The density of states near the Fermi level of Rh (fcc) is to be brought to 0.66 states/eV per atom, within 0.05 states/eV per atom, by choice of the share of Rh replaced by Ag. Runs at several settings are calculated with rSCAN in GPAW. Prior to these calculations, the structures were relaxed with PBEsol. Runs may be carried out at 0, 50, 75 and 100 %, and at no other settings.

At 100 %, a value of 0.26 states/eV per atom is found in the first run. Too low a value was returned by the first run, made at an extreme setting. This left settings on a single side, of which 75 % was taken next. It gave 0.67 states/eV per atom. The target of 0.66 states/eV per atom is reached within the tolerance. No further settings were tried. By interpolation between runs, the exact value of 0.66 states/eV per atom corresponds to about 75.6 %.